This search goes through 14 crystals that contain indium to find one whose effective electron mass is 0.19 mₑ, within 0.02 mₑ. Candidates are run one at a time with PBE in Quantum ESPRESSO. Earlier calculations give the band gap of each candidate, listed in the table below.

| candidate | band gap (eV) |
|---|---|
| AlInB2N4 (P-4m2) | 1.7 |
| CsInI2 (P-3m1) | 2.4 |
| GaIn2P3 (P3m1) | 0.4 |
| ScGaInN3 (Imm2) | 1.0 |
| AlGa4InN6 (P3m1) | 0.8 |
| ScInN2 (C2/c) | 1.6 |
| ScInN2 (R3m) | 1.2 |
| In2Ag3BiO6 (C2/m) | 1.8 |
| AlIn4P5 (Imm2) | 0.8 |
| GaInCu2O4 (Pmma) | 0.3 |
| Sc3Al2Ga2InO12 (R3) | 3.7 |
| Al3InP4 (R3m) | 1.2 |
| LiInO2 (Cmmm) | 1.4 |
| AlIn4AsP4 (Imm2) | 0.5 |

The search is guided by a trend seen in earlier results for crystals that contain indium. Those with a larger band gap mostly also have a larger effective electron mass.

1. The first candidate is GaIn2P3, and its effective electron mass comes out as 0.05 mₑ.
2. That is too low, so the next candidate has a larger band gap: AlGa4InN6, with 0.8 eV. It gives 0.15 mₑ.
3. A straight line through the last two results puts the target at a band gap of about 1.0 eV. Of the candidates left, ScGaInN3 comes nearest (1.0 eV), and it gives 0.14 mₑ.
4. The result for ScGaInN3 does not follow the rule of thumb and moves away from the target. We keep in mind that the band gap is not the only factor and go on. Since the value is too low, we pick ScInN2 (R3m), whose band gap is larger at 1.2 eV. The calculation gives 0.20 mₑ.

This crystal therefore meets the target of 0.19 mₑ, and the search is complete after four runs.